Progress on adjusting share of Sr replaced by Ba to bring the band gap of SrSnO3 (I4/mcm) to a target value

For SrSnO3 (I4/mcm), the task is to tune the share of Sr replaced by Ba until the band gap is 0.161 eV, within 0.060 eV. Each setting is calculated with PW91 in SIESTA 5.4.2. The crystal structures were relaxed beforehand with PBE, a different method from the one used for these values. We can run the calculation at 0, 25, 75 and 100 %, but not at settings between these values.

The first run, at 25 %, gives 1.199 eV. That is too high, and one run does not tell us which way to go, so we made a second run at 0 %. It gives 1.404 eV. The direction was wrong. On the other side, at 100 %, the result is 0.163 eV. The value is within the tolerance, and we stopped the search at this point, after three runs in total.